### Searching crystals that contain aluminium for a wanted minimum direct gap

The task was to find a crystal with a minimum direct gap of 1.3 eV, within 0.1 eV, among 10 crystals that contain aluminium. Calculations used WC in FLEUR MaX-R8.1, one crystal after another. The crystal structures had been relaxed with r2SCAN before these calculations.

The mean atomic mass was already known for every candidate. It is listed below.

\begin{tabular}{lrr}
\hline
candidate & structure & mean atomic mass (u) \\
\hline
AlTlTe2 & I4/mcm & 121.64 \\
AlAgO2 & R-3m & 41.71 \\
Al2CS & P-4m2 & 24.51 \\
Y2Sc2AlN5 & C2/m & 36.47 \\
AlInAs2 & P-4m2 & 72.91 \\
Al2GaInN4 & Pm & 36.82 \\
Y2Al3N5 & Immm & 32.88 \\
AlN & rock salt & 20.49 \\
TiAl2Ru & F-43m & 50.73 \\
LaAlO3 & R-3c & 42.78 \\
\hline
\end{tabular}

The choice followed earlier results for crystals that contain aluminium. In these, the minimum direct gap was mostly smaller where the mean atomic mass was higher.

First came Y2Sc2AlN5. Its minimum direct gap was 1.0 eV.

Below the target. A crystal with a lower mean atomic mass was needed. We took Y2Al3N5 (32.88 u), which gave 1.2 eV.

This was the one. It met the target of 1.3 eV, and the search ended after two runs.